We search 11 crystals that contain germanium for a band gap of 3.19 eV, within 0.10 eV. The calculations use revTPSS in VASP. One candidate is done at a time. Structures: relaxed first with PBE, a separate method.

The table gives the mean atomic mass, known for all candidates.

```
candidate	structure	mean atomic mass (u)
PdPtGe2	Pmc2_1	111.7
IrRuSiGe	P4mm	98.5
Si3Ge3N8	Pm	29.6
Ca9GeSn2O3	P-3m1	47.9
Si2GeSnO8	Pm	31.3
PtRuSiGe	P4mm	99.2
Si9Ge5	R3m	44.0
Li4Cd2SiGeO8	C2	30.1
SiGe2PbO8	C2	42.4
ZrGeO4	P4/nbm	38.0
Si2GeSn	R3m	61.9
```

Earlier data on crystals that contain germanium help here. Those with a higher mean atomic mass tend to have a smaller band gap. So the mean atomic mass points to the next candidate.

Start with PdPtGe2. Result: 0.00 eV.

The last result is too low. So a crystal with a lower mean atomic mass is next: SiGe2PbO8, with 42.4 u. It gives 1.84 eV.

The result is below the target. So the next pick is Si3Ge3N8, with a lower mean atomic mass of 29.6 u. It gives 3.15 eV.

This crystal matches the target 3.19 eV. The search stops after three runs.